For CdSnO2 (P4mm), the pressure required to bring the lattice parameter c to 13.7641 Å, within 0.0100 Å, was established by a series of rev-vdW-DF2 calculations with VASP. Only the settings 0, 1, 2 and 3 GPa could be sampled in the calculations.

The first calculation, performed at 0 GPa, yielded 14.0582 Å. The value obtained so far was too high. Since pressure usually shortens the lattice parameters, the search moved to 2 GPa, which gave 13.8623 Å. From a straight line through the two most recent points, the target is expected at about 3.0 GPa. The run at 3 GPa, the nearest available setting, yielded 13.7654 Å. Agreement within the tolerance was thereby reached after three runs, and the search was ended.